### Biaxial strain in the (0001) plane required for a chosen mean nearest-neighbour distance in CrC (WC type)

At what biaxial strain in the (0001) plane does the mean nearest-neighbour distance of CrC (WC type) reach 2.015 Å, within 0.001 Å? We answer this with MACE-MPA-0 calculations in MACE. We can carry out calculations at -3, -2, -1 and 0 %, and at no other settings.

The run at -1 % comes out at 2.022 Å. At this stage the value is too high. Given that stretching a crystal usually moves its atoms apart, the next setting is -3 %, at 2.008 Å. Linearly, the target should lie near -2.0 %. The closest setting available is -2 %, and it gives 2.015 Å. That falls within the tolerance, which ends the search after three runs.